Which pressure gives AlSb (R-3m) the Fermi velocity I want

Goal: a Fermi velocity of 14.034 ×10⁵ m/s for AlSb (R-3m), within 0.080 ×10⁵ m/s, by adjusting the pressure. Calculations: r2SCAN, the unnamed code. Runs are possible at 0, 2, 4 and 8 GPa and at no other settings.

I began with 4 GPa and got 14.900 ×10⁵ m/s.

That is too high, and one run does not show which way to go, so I tried 2 GPa. It gives 14.471 ×10⁵ m/s.

Drawing a straight line through the last two results puts the target near 0.0 GPa. So next is 0 GPa, giving 14.026 ×10⁵ m/s.

This lies within the tolerance, which ends the search after three runs.

I have put every run from the steps above into the following table, in the order they were made.

| pressure (GPa) | mean Fermi velocity (×10⁵ m/s) |
|---|---|
| 4 | 14.900 |
| 2 | 14.471 |
| 0 | 14.026 |